Finding a target density among crystals that contain aluminium

Among 17 crystals that contain aluminium, we want one whose density is 8.405 g/cm³, within 0.200 g/cm³. The density is calculated for each candidate in turn, with r2SCAN+rVV10 in VASP 6.6.1. The mean atomic mass of each candidate is already known and is listed below.

| candidate | mean atomic mass (u) |
|---|---|
| Al2PN (P4/mmm) | 24.74 |
| Y6AlGaC2 (Fm-3m) | 65.42 |
| TiAl2Mo (P4/mmm) | 49.45 |
| AlB2PN2 (Cm) | 17.93 |
| Al2B2SbN3 (P-6m2) | 29.92 |
| Al6AsN5 (R32) | 25.57 |
| TiAl (P4/mmm) | 37.42 |
| AlNi (P-3m1) | 42.84 |
| AlB3Sb2N2 (P3m1) | 41.37 |
| Nb2Al3Ir (P6_3/mmc) | 76.50 |
| AlB2PN2 (I-4m2) | 17.93 |
| Al2Mo (I4/mmm) | 49.97 |
| AlGa2SbP2 (P3m1) | 58.36 |
| AlB5PN5 (Cm) | 15.17 |
| AlSiSe (R-3m) | 44.68 |
| LuAlGaN3 (Imm2) | 52.28 |
| AlBSb2 (P-6m2) | 70.33 |

For crystals that contain aluminium, earlier results point to a trend: the mean atomic mass and the density mostly rise together. So a higher mean atomic mass suggests a higher density, and we pick accordingly. For the first candidate, AlB3Sb2N2, the density is 4.711 g/cm³. The result is below target, so a higher mean atomic mass is called for. Nb2Al3Ir has 76.50 u and comes out at 8.228 g/cm³. So this is the one, and the search ends here.